### Search over strain along [11-20] under uniaxial stress for a wanted volume per atom of ZnCoTe2 (P-3m1)

It was to be found at which strain along [11-20] under uniaxial stress the volume per atom of ZnCoTe2 (P-3m1) comes to 19.569 Å³, within 0.007 Å³. For this, calculations were run with PBEsol in Quantum ESPRESSO. No runs can be made at settings other than -1.5, -0.75, 0, +0.75 and +1.5 %.

The first run, at +0.75 %, gave 19.669 Å³.

So far the value is too high. The next setting, -0.75 %, was picked on the side indicated by the fact that stretching a crystal usually gives it more volume, and it gave 19.599 Å³.

A straight line through the last two runs reaches the target at about -1.39 %. The nearest available setting, -1.5 %, was run next and gave 19.570 Å³.

The target is met at -1.5 %, where 19.570 Å³ was obtained. Three runs were needed in all.

The runs referred to above are summarised in the following table, in the order in which they were performed.

```
strain (%),volume per atom (Å³)
0.75,19.669
-0.75,19.599
-1.5,19.570
```